# The volume per atom of crystals of four elements: a search for a wanted value

We now ask which of 10 crystals of four elements has a volume per atom of 27.42 Å³, within 0.60 Å³. The volume per atom is calculated with PET-MAD-S 1.6 in UPET 0.3.1, one candidate at a time. Below, the candidates are listed with their mean atomic mass, which we know beforehand.

```
candidate   structure  mean atomic mass (u)
AlCd2AgSe4       Pmm2                 84.44
Al3B2As2P3        R3m                 34.53
Pd3PtSi3Ge         Pm                 83.90
NaLaAl2Ge2       Pmm2                 60.19
ZnCd2TeS2          Cm                 80.32
BaYSe2F        P4/mmm                 80.64
SiGe8SnC2          Cm                 62.65
Li2MgZrO4       I-4m2                 24.18
TaAl2WN4         P3m1                 59.35
Nb5MoC3N3        P3m1                 53.21
```

To choose among the candidates, we use a trend seen in earlier results for crystals of four elements: those with a higher mean atomic mass mostly show a larger volume per atom.

Our starting candidate is SiGe8SnC2. Its volume per atom turns out to be 19.44 Å³. This is too low, so we turn to a crystal with a higher mean atomic mass: AlCd2AgSe4, whose mean atomic mass is 84.44 u. It gives 26.91 Å³. This crystal is the one we were looking for, so the search ends here.